Goal: among 10 crystals of space group R-3m, one with a maximum zone-centre phonon frequency without LO shift of 479.22 cm⁻¹, within 20.00 cm⁻¹. I run PBE in CP2K 2026.2 on the candidates one after the other.

I collected the volume per atom of the candidates from earlier calculations:

| candidate | volume per atom (Å³) |
|---|---|
| Li4PCl | 18.7 |
| HfNbSi2 | 18.0 |
| Ge2SeS | 21.5 |
| HgPbSe2 | 27.2 |
| Al2AsP | 17.5 |
| HgPbS2 | 24.3 |
| SiC | 11.1 |
| TiW4 | 15.9 |
| LiCoO2 | 8.3 |
| HgPbTe2 | 32.3 |

Among crystals of space group R-3m, a larger volume per atom has mostly gone with a lower maximum zone-centre phonon frequency without LO shift in earlier results, so I let that guide the choice. The first candidate is SiC, and its maximum zone-centre phonon frequency without LO shift comes out as 873.92 cm⁻¹. Above target. Next candidate: HgPbS2, volume per atom 24.3 Å³, which is larger. It gives 220.38 cm⁻¹. The last two results point, along a straight line, to a volume per atom near 19.1 Å³. I ran Li4PCl, whose volume per atom is 18.7 Å³, and got 489.41 cm⁻¹. Close enough to 479.22 cm⁻¹. This is the one.